### Search among crystals of two elements for a target maximum zone-centre phonon frequency without LO shift

The aim was to find which of 14 crystals of two elements had a maximum zone-centre phonon frequency without LO shift of 449 cm⁻¹, within 10 cm⁻¹. The maximum zone-centre phonon frequency without LO shift was calculated for one candidate at a time with SevenNet-l3i5 in SevenNet. The mean atomic mass was available for all candidates before the search and is shown in the following table.

| candidate | mean atomic mass (u) |
|---|---|
| AlRu (WC type) | 64 |
| NbFe3 (Fm-3m) | 65 |
| Al2S3 (R-3c) | 30 |
| HfFe2 (cubic Laves) | 97 |
| SrLi (CsCl type) | 47 |
| VSi2 (Fddd) | 36 |
| CdO (rock salt) | 64 |
| BeH2 (P3_121) | 4 |
| TaGe2 (I4/mmm) | 109 |
| Ca3In2 (P4/mbm) | 70 |
| Cu5Sn3 (P-6m2) | 84 |
| Hf2Cu (I4/mmm) | 140 |
| Ge7C (Amm2) | 65 |
| AlMo3 (Immm) | 79 |

The choice of the next candidate was guided by earlier results for crystals of two elements: in these, a higher mean atomic mass was mostly found together with a lower maximum zone-centre phonon frequency without LO shift. First, CdO was calculated, giving 240 cm⁻¹. Being too low, this pointed to a crystal with a lower mean atomic mass. The choice was VSi2, with 36 u, and it gave 446 cm⁻¹. The value was within the tolerance, so this crystal was taken as the result of the search.